## Picking a crystal by its formation energy from crystals of four elements

Our task is to find, among 12 crystals of four elements, a crystal whose formation energy is −0.4792 eV/atom, within 0.0300 eV/atom. We use PBE+D3(BJ) in the unnamed code and calculate one candidate after another. The table below lists the mean atomic mass of each candidate, which we already know.

```
candidate     structure  mean atomic mass (u)
InBi4SbTe9           Cm                 148.1
Ta3WSeS7           P3m1                  85.8
WMoTeS3            P3m1                  83.9
MgCdPI             P3m1                  73.6
Sc2Bi2Te3Se3         Cm                 112.8
Zr2AlPd3Cl2       I-4m2                  74.9
TiMoTe2Se2         P3m1                  92.8
Hf2TeSe2S            Pm                 112.4
BiAsTe2Se           R3m                 123.6
ZnPbTeSe            R3m                 119.8
TiSn2Se2S4         P3m1                  63.5
W3MoTe4S4            Pm                 107.2
```

Here is a helpful pattern from earlier results: among crystals of four elements, the mean atomic mass and the formation energy mostly rise together. So we let the mean atomic mass guide our choice.

We start with TiMoTe2Se2. Its formation energy comes out as −0.6131 eV/atom. That is too low, so next we try a crystal with a higher mean atomic mass: W3MoTe4S4, whose mean atomic mass is 107.2 u. It gives −0.4588 eV/atom. So the answer is W3MoTe4S4, with a value of −0.4588 eV/atom. That took two runs in all.